We ask at which biaxial strain in the (110) plane the volume per atom of ZnGeAs2 (I-42d) reaches 22.49 Å³, within 0.03 Å³, and answer with PET-MAD-S 1.6 calculations in UPET. Runs are available at -1.5, -1, -0.5 and 0 % and at no other setting.

We start at −1 % and obtain 22.28 Å³. The value so far is too low. Since stretching a crystal usually gives it more volume, the search moves to −0.5 %, which gives 22.44 Å³. The step helps but not enough. A run further on, at 0 %, returns 22.59 Å³. No available setting meets the tolerance. The neighbouring settings −0.5 % and 0 % bracket the target of 22.49 Å³, yet both miss it. Of the two, −0.5 % comes closest at 22.44 Å³. Linear interpolation places the target at about −0.33 %.